Which of 9 crystals that contain indium has a formation energy of −0.5660 eV/atom, within 0.0600 eV/atom? To answer this, I calculated the formation energy of one candidate after another with r2SCAN+D3(BJ) in the unnamed plane-wave code.

The mean nearest-neighbour distance of each candidate is known from earlier calculations and is listed below.

| candidate | structure | mean nearest-neighbour distance (Å) |
|---|---|---|
| GaInCdO4 | R3m | 2.031 |
| InSe | P6_3/mmc | 2.643 |
| YSc2InN4 | I4/mmm | 2.302 |
| LiInAuSn | F-43m | 2.960 |
| LuInCu2O4 | P-3m1 | 1.912 |
| In2Cu2Se3S | C2 | 2.381 |
| Zn2InCuS4 | I-42m | 2.322 |
| In2CdSnO6 | P-6m2 | 2.065 |
| In3Cu2 | C2/m | 2.710 |

Among crystals that contain indium, a larger mean nearest-neighbour distance has mostly gone with a higher formation energy in earlier results, and I chose candidates accordingly.

The first candidate is LuInCu2O4, whose formation energy comes out as −1.9487 eV/atom. To raise the result, I turned to In3Cu2, which has a larger mean nearest-neighbour distance of 2.710 Å. Its result is 0.1392 eV/atom. The last two results, joined by a straight line, point to a mean nearest-neighbour distance of about 2.440 Å. Among those left, In2Cu2Se3S is closest, at 2.381 Å. It yields −0.5718 eV/atom. This crystal is therefore the one I was looking for.